The question here is which biaxial strain in the (001) plane brings the density of Ba2TiSnO6 (Fm-3m) to 6.654 g/cm³, with a tolerance of 0.010 g/cm³. The runs were done with PBEsol in VASP. The set of possible settings is limited to -0.8, 0, +0.8 and +1.6 %.

Starting at 0 %, we get 6.729 g/cm³. Because stretching a crystal usually lowers its density, a value that is too high calls for +1.6 % next. This run gives 6.586 g/cm³. A straight line through the last two runs reaches the target at about +0.84 %. The nearest available setting is +0.8 %, which gives 6.657 g/cm³. This meets the target of 6.654 g/cm³ within the tolerance, so no further runs are needed. In total the search took three runs.